Goal: a density of 8.9 g/cm³ (tolerance 0.3 g/cm³) among 14 crystals that contain molybdenum. Method: PBEsol in VASP 6.6.1, one candidate per run.

The candidates and their known mean atomic mass are as follows.

| candidate | mean atomic mass (u) |
|---|---|
| PtIrRuMo3 (Amm2) | 129.4 |
| Ta3Mo2 (Fmmm) | 146.9 |
| Ta2MoSi6 (C222) | 69.6 |
| WMo3C4 (P6_3/mmc) | 65.0 |
| MoAs (NiAs type) | 85.4 |
| WMo3N4 (P-6m2) | 66.0 |
| PtWMo2 (Amm2) | 142.7 |
| RuMo (R-3m) | 98.5 |
| ZrMoN2 (C2/m) | 53.8 |
| Nb3Al2Mo3 (Pmm2) | 77.6 |
| PtMoSi (I4mm) | 106.4 |
| TaMo (Cmmm) | 138.4 |
| TiCu4Mo (F-43m) | 66.3 |
| Hf4Ta5MoSi6 (P3) | 117.7 |

Earlier results for crystals that contain molybdenum show that those with a higher mean atomic mass mostly have a higher density. I use this to guide the choice.

1. I started with Nb3Al2Mo3 and obtained 8.1 g/cm³.
2. To bring the value up, I picked MoAs, with a higher mean atomic mass (85.4 u), and got 9.0 g/cm³.

This is the crystal the search was meant to find, and no further candidates need checking.